The Young's modulus of crystals of space group P-6m2: picking a crystal that meets a target

The task: among 12 crystals of space group P-6m2, find one with a Young's modulus of 455 GPa, give or take 20 GPa. Each candidate is calculated separately with PET-MAD-S 1.6, using UPET 0.3.1. The table below lists the mean nearest-neighbour distance of each candidate, known from earlier calculations.

| candidate | mean nearest-neighbour distance (Å) |
|---|---|
| Ca2Y2Bi2C | 2.793 |
| Mo2AsP | 2.479 |
| SiGe | 2.380 |
| InPd2Sb | 2.739 |
| ZnCdSi | 2.591 |
| Ta2NbCN2 | 2.222 |
| VWN2 | 2.120 |
| Al2CuSiN4 | 1.857 |
| MgZnGeSb2 | 2.649 |
| BaAs | 2.987 |
| LiIn2TlC2 | 2.235 |
| Hf2Mo2CN3 | 2.223 |

Earlier results for crystals of space group P-6m2 show that those with a larger mean nearest-neighbour distance mostly have a lower Young's modulus. We use this to guide the choice. We start with Hf2Mo2CN3, which gives 427 GPa. This is too low, so a crystal with a smaller mean nearest-neighbour distance is chosen next: Ta2NbCN2, with a mean nearest-neighbour distance of 2.222 Å. It gives 445 GPa. This crystal meets the target, and we have found it after two runs.